Finding a crystal with a set change in volume per atom among lead-doped crystals

Which of 13 lead-doped crystals has a change in volume per atom of 4.297 %, within 0.200 %? The search answers this by calculating one candidate at a time with r2SCAN in the unnamed code.

For each candidate, the distance to the site's neighbours is already known from previous calculations. The table collects these values.

| candidate | crystal structure | defect | mean distance to neighbours (Å) |
|---|---|---|---|
| GaInTe2 | R-3m | Pb-doped, cell of 52 atoms | 3.1665 |
| Ba3MoO6 | C2/m | Pb-doped, cell of 40 atoms | 2.5098 |
| Mo3Sn | Pm-3n | Pb-doped, cell of 32 atoms | 2.8760 |
| Ti2O3 | R-3c | Pb-doped, cell of 40 atoms | 2.4029 |
| ZrCo6Ge6 | P6/mmm | Pb-doped, cell of 39 atoms | 2.5545 |
| Nb3In | Pm-3n | Pb-doped, cell of 32 atoms | 2.9917 |
| Cd2Sn2Sb3P | C2 | Pb-doped, cell of 32 atoms | 2.8433 |
| Y3InN4 | I4/mmm | Pb-doped, cell of 32 atoms | 2.5264 |
| MnGaCo2 | Heusler | Pb-doped, cell of 32 atoms | 2.5731 |
| NaLiTaNbO6 | R3 | Pb-doped, cell of 40 atoms | 2.5576 |
| AlGaIn2Sb4 | P3m1 | Pb-doped, −2.4% biaxial strain in the (0001) plane, cell of 32 atoms | 2.9072 |
| Sc2O3 | C2/m | Pb-doped, cell of 30 atoms | 2.3156 |
| Al2O3 | C2/m | Pb-doped, cell of 40 atoms | 2.1194 |

Among lead-doped crystals, a larger distance to the site's neighbours mostly goes with a smaller change in volume per atom. The search uses this to pick candidates.

Candidate 1 is Pb-doped Nb3In, with a change in volume per atom of 0.349 %.

This is below the target. The next crystal is Pb-doped Sc2O3, whose distance to the site's neighbours of 2.3156 Å is smaller. It gives 3.183 %.

The target is higher than this. A smaller distance to the site's neighbours is needed. Pb-doped Al2O3, with 2.1194 Å, yields 4.278 %.

The target of 4.297 % is reached within the tolerance. This crystal is the answer, found after three runs.